Here is how I found the share of V replaced by W at which VIr (Cmmm) has a mean nearest-neighbour distance of 2.660 Å, to within 0.009 Å. All runs were done with r2SCAN in the unnamed plane-wave code. Runs are possible only at 0, 25, 50, 75 and 100 %, so that is the set of settings to choose from.

I started at 0 % and got 2.485 Å. With the first run at the very end of the range and its value too low, there was just one direction left to go. 50 % came next and gave 2.559 Å. Going on in the same direction, to 75 %, seemed the natural next step, since the last one had not gone far enough. The result there was 2.626 Å. The value moved toward the target without reaching it, so the next run was at 100 %, further in the same direction, and came out at 2.662 Å. Since this lies within the tolerance, the search was complete after four runs. Exactly 2.660 Å would lie at about 98.6 %, going by an interpolation between the runs.